For Na3AsS4 (I-43m) I look for the thickness of a film with (001) faces that brings the electron affinity to 4.21 eV, give or take 0.02 eV, using PBEsol in GPAW. Runs are possible at 7, 10.5, 14 and 17.5 Å only, so I have to work with those points.

The first setting I try is 7 Å. Result: 4.06 eV.

My first run was at one end of the range of settings, and its value came out too low. That leaves only settings on one side, so I ran 14 Å next. It gives 4.32 eV.

The target is bracketed by 7 Å and 14 Å. Next run at 10.5 Å: 4.22 eV.

This is close enough to 4.21 eV, and the search ends.

The table below gives every run in the order it was made.

| thickness (Å) | electron affinity (eV) |
|---|---|
| 7 | 4.06 |
| 14 | 4.32 |
| 10.5 | 4.22 |